## Search over biaxial strain in the (0001) plane for a target minimum direct gap of KLiTa2O6 (R3)

Calculations with PBEsol in the unnamed code are used to find the biaxial strain in the (0001) plane at which the minimum direct gap of KLiTa2O6 (R3) comes to 2.80 eV, within 0.02 eV. Calculations can be carried out only at the following settings: -1.5, -0.75, 0, +0.75 and +1.5 %.

A first run was made at 0 %, giving 2.92 eV.

A second run at -1.5 % was needed, because the value was too high and one run alone gives no direction. It yielded 3.04 eV.

The linear estimate based on the last two runs is about +1.50 %. Since +1.5 % is the nearest available setting, it was chosen, giving 2.65 eV.

As the target is enclosed by the runs at 0 % and +1.5 %, the setting +0.75 % between them was chosen. It gave 2.79 eV.

The result lies within the tolerance of the target, and no further runs are made. In total, four runs were required.

The setting that would give exactly 2.80 eV is estimated at about +0.692 % by interpolation between the runs.

A summary of all runs is given below, arranged in the order of their execution.

<table>
<tr><th>strain (%)</th><th>minimum direct gap (eV)</th></tr>
<tr><td>0</td><td>2.92</td></tr>
<tr><td>-1.5</td><td>3.04</td></tr>
<tr><td>1.5</td><td>2.65</td></tr>
<tr><td>0.75</td><td>2.79</td></tr>
</table>